### Finding a target density among crystals that contain selenium

Which of 14 crystals that contain selenium has a density of 6.1 g/cm³, within 0.1 g/cm³? We calculate the density for one candidate at a time, with SevenNet-0 in SevenNet 0.13.0. The mean atomic mass is already known for every candidate. The table lists it.

```json
[
  {"candidate": "BaSeO4", "structure": "F-43m", "mean atomic mass (u)": 47},
  {"candidate": "Sc2ZnSe4", "structure": "spinel", "mean atomic mass (u)": 67},
  {"candidate": "ScGaAu2Se4", "structure": "P-3m1", "mean atomic mass (u)": 103},
  {"candidate": "Cd4TeSeS2", "structure": "Pm", "mean atomic mass (u)": 90},
  {"candidate": "Mg3ZnSe4", "structure": "Cmmm", "mean atomic mass (u)": 57},
  {"candidate": "Cd3Hg3Se2S4", "structure": "Cm", "mean atomic mass (u)": 102},
  {"candidate": "Ge2Sn4Te5Se", "structure": "P3m1", "mean atomic mass (u)": 111},
  {"candidate": "Cd2SeS", "structure": "Ima2", "mean atomic mass (u)": 84},
  {"candidate": "Rh3Pb2Se2", "structure": "R-3m", "mean atomic mass (u)": 126},
  {"candidate": "Zn6SeSO4", "structure": "P-3m1", "mean atomic mass (u)": 47},
  {"candidate": "Mg6Te5Se", "structure": "C2/m", "mean atomic mass (u)": 72},
  {"candidate": "MgHgSe2", "structure": "R3m", "mean atomic mass (u)": 96},
  {"candidate": "GaInAg2Se4", "structure": "P222_1", "mean atomic mass (u)": 90},
  {"candidate": "LuPb2AsSe6", "structure": "P4/mmm", "mean atomic mass (u)": 114}
]
```

For crystals that contain selenium, earlier results link mean atomic mass and density. Where the mean atomic mass is higher, the density is mostly higher too. This helps us pick candidates. Our first choice is ScGaAu2Se4. The calculated density is 6.5 g/cm³. This is too high. So we pick a crystal with a lower mean atomic mass: Cd3Hg3Se2S4, with 102 u. It gives 6.1 g/cm³. This is the crystal we want. It took two runs to find it.